Effect of biaxial strain in the (0001) plane on the minimum direct gap of AlIn2N3 (P3m1)

The question is which biaxial strain in the (0001) plane brings the minimum direct gap of AlIn2N3 (P3m1) to 0.334 eV, within 0.005 eV. It is answered with PBE in GPAW. The data set covers -2, -1, 0, +1 and +2 % and no other settings.

The first run, at 0 %, gives 0.311 eV. This is below the target, and the direction is not yet known. The next run is at −1 % and gives 0.274 eV. By a straight line through the last two points, the target lies at about +0.6 %. Nearest setting: +1 %. Result: 0.335 eV. That is within the tolerance. In total the search took three runs.